We look for a crystal among 8 crystals of space group P6_222 that contain silicon whose density is 5.7 g/cm³, to within 0.2 g/cm³. Candidates are calculated one by one with PET-OMAD-S in UPET 0.3.1.

Each candidate's mean atomic mass is known in advance and appears in the table below.

| candidate | mean atomic mass (u) |
|---|---|
| VSi2 | 36 |
| TaSi2 | 79 |
| TiSi2 | 35 |
| SiO2 | 20 |
| MoSi2 | 51 |
| NbSi2 | 50 |
| WSi2 | 80 |
| CrSi2 | 36 |

We rely on a trend seen in earlier results for crystals of space group P6_222 that contain silicon. Those with a higher mean atomic mass mostly have a higher density. For the first candidate, TaSi2, the density comes out as 9.2 g/cm³. The result lies above the target, so the search moves to a lower mean atomic mass. NbSi2, at 50 u, gives 5.7 g/cm³. So this is the crystal that was looked for, and no further candidates need to be checked.